Matching a target shear modulus across crystals that contain aluminium

Which of 11 crystals that contain aluminium has a shear modulus of 62.41 GPa, within 4.00 GPa? We calculate the shear modulus one candidate at a time with PET-OMAD-S in UPET.

The following table gives the volume per atom of the candidates, taken from earlier calculations.

```
candidate,volume per atom (Å³)
Hf4ZnAl2Ga4Ag (P-1),16.57
Y3Sc2Al3N8 (Cm),11.31
RbYAl8 (C2/m),21.34
AlB5Sb6 (P3m1),19.36
AlAgO2 (P6_3/mmc),10.97
Al4Ga5InSb10 (Pm),29.36
ZnAl2Pt (P-3m1),17.49
K2AlInTe4 (I-42m),32.20
Al2CdSe4 (spinel),22.58
Al2RhIr (P4/mmm),13.23
Zn3Al2Ge3N8 (Cmm2),11.29
```

The choice of candidates follows earlier results for crystals that contain aluminium, in which those with a larger volume per atom mostly show a lower shear modulus.

We begin with ZnAl2Pt and obtain a shear modulus of 17.38 GPa.

Since the value is too low, we try AlAgO2, which has a smaller volume per atom (10.97 Å³). It gives 63.07 GPa.

This is the crystal we look for, and no further candidates are needed.